Among 9 chlorine-doped crystals, which one has a substitution energy of 5.000 eV, within 0.200 eV? Calculations with r2SCAN in VASP check one candidate at a time.

Earlier calculations give the distance to the site's neighbours of each candidate. The table lists them.

| candidate | crystal structure | defect | mean distance to neighbours (Å) |
|---|---|---|---|
| Ga7Te10 | R32 | Cl-doped, cell of 34 atoms | 2.86 |
| Pt3Se4S2 | – | Cl-doped, sheet, cell of 27 atoms | 2.65 |
| Mg4Te3Se | P-4m2 | Cl-doped, cell of 32 atoms | 2.69 |
| Nb2SnC | P6_3/mmc | Cl-doped, cell of 32 atoms | 2.39 |
| Al2O3 | R-3c | Cl-doped, cell of 40 atoms | 2.22 |
| MgZnTe2 | P-4m2 | Cl-doped, cell of 32 atoms | 2.83 |
| Cd4Te3Se | Pmm2 | Cl-doped, cell of 32 atoms | 2.86 |
| WMoN2 | P6_3/mmc | Cl-doped, cell of 32 atoms | 2.37 |
| Na4SeSO8 | F222 | Cl-doped, cell of 28 atoms | 2.68 |

Earlier results for chlorine-doped crystals show that a larger distance to the site's neighbours mostly goes with a lower substitution energy. We use this to choose.

1. The first candidate is Cl-doped MgZnTe2. Its substitution energy comes out as 0.610 eV.
2. This is too low, so we need a smaller distance to the site's neighbours. Cl-doped Pt3Se4S2 has 2.65 Å. Its result is 0.497 eV.
3. The result for Cl-doped Pt3Se4S2 moved away from the target. This goes against the rule of thumb. So the distance to the site's neighbours is not all that counts. The search goes on. To bring the value up, Cl-doped WMoN2 follows, whose distance to the site's neighbours of 2.37 Å is smaller. Result: 5.102 eV.

So this is the crystal we wanted. It meets 5.000 eV.